Our aim was to locate the biaxial strain in the (0001) plane at which ZnS (P6_3mc) has a volume per atom of 18.76 Å³, allowing a deviation of 0.04 Å³, and we did this through a series of PBEsol calculations in GPAW 26.7.0. The set of settings we were able to run comprises -1.6, -0.8, 0, +0.8 and +1.6 % and nothing else.

Our starting point was 0 %, where the calculation gave 19.20 Å³. The value obtained so far was too high, and since stretching a crystal usually gives it more volume, the search moved to -0.8 %, which gave 18.99 Å³. A linear estimate from the latest two points places the target at roughly -1.68 %, and the run at the nearest setting, -1.6 %, returned 18.78 Å³. The result matches the target of 18.76 Å³ within the tolerance, and with three runs made the search was finished.